Among 12 crystals that contain molybdenum, we look for one with a formation energy of −0.42 eV/atom within 0.04 eV/atom. PET-OMat-S calculations in UPET handle one candidate after the other. The table below shows the mean nearest-neighbour distance of each candidate, as found in earlier calculations.

| candidate | mean nearest-neighbour distance (Å) |
|---|---|
| NbMoCN (P3m1) | 2.206 |
| TaNbAlMo3 (Cmm2) | 2.735 |
| Ti3Co7Mo3 (R3m) | 2.477 |
| MoPb2 (P6_222) | 2.994 |
| TaW2Mo (C2/c) | 2.773 |
| Cr2MoPb6 (C222) | 3.010 |
| Mo2P (I4_1/amd) | 2.391 |
| TaMo3 (P4/mmm) | 2.756 |
| AlMoSi (P3_212) | 2.588 |
| AlPtMo6 (Pm-3) | 2.529 |
| CrMoBi4 (P2) | 2.820 |
| Li7Mo (Fm-3m) | 2.940 |

Earlier results for crystals that contain molybdenum show that those with a larger mean nearest-neighbour distance mostly have a higher formation energy. This guides the choice among the candidates.

We start with MoPb2, whose formation energy comes out as 0.74 eV/atom. Since the value is too high, we move to a smaller mean nearest-neighbour distance and calculate Mo2P (2.391 Å), which yields 0.16 eV/atom. That is too high, so the next candidate has a smaller mean nearest-neighbour distance: NbMoCN, at 2.206 Å. It gives −0.40 eV/atom. The result falls within the tolerance of the target, so this crystal is the one sought, found after three runs.